# Which biaxial strain in the (001) plane gives Zn3CdTe2S2 (P-4m2) the volume per atom we want

Goal: find the biaxial strain in the (001) plane at which the volume per atom of Zn3CdTe2S2 (P-4m2) is 24.93 Å³, give or take 0.03 Å³. The calculations are done with Stillinger-Weber in LAMMPS 22 Jul 2025. Runs can only be done at the following settings: -1.6, -0.8, 0, +0.8 and +1.6 %.

Starting at 0 %, we get 25.06 Å³.

Given that stretching a crystal usually gives it more volume, and with the last value too high, the search moves on to −0.8 %. That run gives 24.93 Å³. With that, the result is inside the tolerance and no further runs are needed.